Finding the pressure that gives Ba2Zr3PbO9 (P4/mmm) its wanted band gap

Calculations with PBEsol in the unnamed plane-wave code tell us at which pressure the band gap of Ba2Zr3PbO9 (P4/mmm) equals 3.416 eV within 0.006 eV. Only the settings 0, 2.5, 5, 7.5 and 10 GPa are available for a run, and the search stays within them.

A first run at 0 GPa returns 3.292 eV. The search starts at the end of the available range, but the value there is too low. As a result, every remaining candidate lies on one side, and 2.5 GPa comes next. It yields 3.326 eV.

A straight line through the last two runs reaches the target at about 9.1 GPa. The nearest available setting is 10 GPa, and it gives 3.414 eV. The result falls within the tolerance, which completes the search.

All runs from the steps above appear in the table below, in the sequence in which they take place.

| pressure (GPa) | band gap (eV) |
|---|---|
| 0 | 3.292 |
| 2.5 | 3.326 |
| 10 | 3.414 |